### Locating the pressure at which CaS3 (Pmm2) reaches the wanted Fermi velocity

This search fixes the pressure for which CaS3 (Pmm2) reaches a Fermi velocity of 13.561 ×10⁵ m/s, give or take 0.006 ×10⁵ m/s. Calculations: PBEsol, FLEUR. The only settings we can calculate are 0, 0.5, 1 and 2 GPa.

First run at 0 GPa: 13.444 ×10⁵ m/s. The value from the first run, at an end of the range, is too low. The search therefore continues on the remaining side with 1 GPa, and the result is 13.533 ×10⁵ m/s. Right direction, too short a step. The next run at 2 GPa gives 13.558 ×10⁵ m/s. The result falls within the tolerance, and the search ends.